### Looking through crystals that contain oxygen for the right density

Which of 12 crystals that contain oxygen has a density of 8.117 g/cm³, to within 0.100 g/cm³? We calculate the density for one candidate at a time, using PBEsol in VASP 6.6.1.

The mean atomic mass is already known for all the candidates. It is listed below.

| candidate | structure | mean atomic mass (u) |
|---|---|---|
| VO | Pm-3m | 33.47 |
| ScBiO3 | P-3m1 | 60.39 |
| CaRuPbO4 | I4mm | 58.91 |
| La2NiHgO6 | R-3 | 63.31 |
| HfVO4 | P2_1/c | 48.90 |
| LaSc2FeO6 | R3 | 38.07 |
| ScSn2BiO6 | Amm2 | 58.73 |
| Li4SO3 | P3m1 | 13.48 |
| MgZn2CdSi2O8 | C2 | 32.26 |
| ZrHf2NbO8 | Pmm2 | 55.76 |
| KHf2SbO6 | I-42m | 61.38 |
| Ba3HfAl2O8 | Cm | 55.17 |

A helpful pattern from earlier results on crystals that contain oxygen is that a higher mean atomic mass usually comes with a higher density. We follow it when choosing.

The first candidate is KHf2SbO6. Its density comes out as 7.803 g/cm³. We are below the target, so we go to La2NiHgO6, whose mean atomic mass is higher at 63.31 u. This gives 8.171 g/cm³. La2NiHgO6 meets the target with 8.171 g/cm³.